Which of the crystals of space group P2_1/m has the wanted band gap

Problem: find a crystal among 11 crystals of space group P2_1/m with a band gap of 5.35 eV, within 0.20 eV. Method: calculate the band gap with PBEsol in VASP 6.6.1, candidate by candidate. We begin from earlier calculations, which give the following mean nearest-neighbour distance for the candidates.

| candidate | mean nearest-neighbour distance (Å) |
|---|---|
| NbMo | 2.7276 |
| FeCo2Pd | 2.4573 |
| NiIrGe2 | 2.4077 |
| RbY2AgF8 | 2.2717 |
| CsPH2O4 | 1.4701 |
| PdIrSi2 | 2.4108 |
| LuYO3 | 2.1965 |
| Al2AsP | 2.3685 |
| RbClO3 | 1.7859 |
| HfTaSi2 | 2.5267 |
| BaSeO3 | 1.9236 |

For crystals of space group P2_1/m, earlier results show that mean nearest-neighbour distance and band gap mostly move in opposite directions: a larger mean nearest-neighbour distance usually means a smaller band gap. The choice follows from this.

The search starts with Al2AsP, which gives 0.35 eV.

Too low. A smaller mean nearest-neighbour distance should help, so the next candidate is CsPH2O4, with a mean nearest-neighbour distance of 1.4701 Å. It gives 5.31 eV.

The result for CsPH2O4, 5.31 eV, lies within the allowed range around 5.35 eV. The search took two runs.